Target: a shear modulus of 61.82 GPa, within 6.00 GPa, from a pool of 10 crystals of space group P4/mmm. Each run covers one candidate, using PBEsol in SIESTA 5.4.2. From earlier calculations, the mean nearest-neighbour distance of every candidate is already known:

```
candidate  mean nearest-neighbour distance (Å)
ScInN2                                    2.29
AlNi                                      2.49
AgRu3                                     2.65
Ca6SiGeO2                                 2.53
NiCu6Pt                                   2.50
BaNa2BrN                                  2.65
Cd2SeS                                    2.76
ZrNbC2                                    2.27
ZrTiN2                                    2.20
BaSrPCl                                   3.12
```

Among crystals of space group P4/mmm, a larger mean nearest-neighbour distance has mostly gone with a lower shear modulus in earlier results, and the search uses this as a guide. We start with BaNa2BrN, which gives 21.95 GPa. The value lies below the target. Next is AlNi, whose mean nearest-neighbour distance of 2.49 Å is smaller, and it gives 87.46 GPa. A straight line through the last two results puts the target at a mean nearest-neighbour distance of about 2.55 Å. Of the candidates left, Ca6SiGeO2 comes nearest with 2.53 Å, and it gives 54.38 GPa. Below target, so we choose a smaller mean nearest-neighbour distance. NiCu6Pt (2.50 Å) gives 64.69 GPa. The search is therefore over: this crystal meets 61.82 GPa.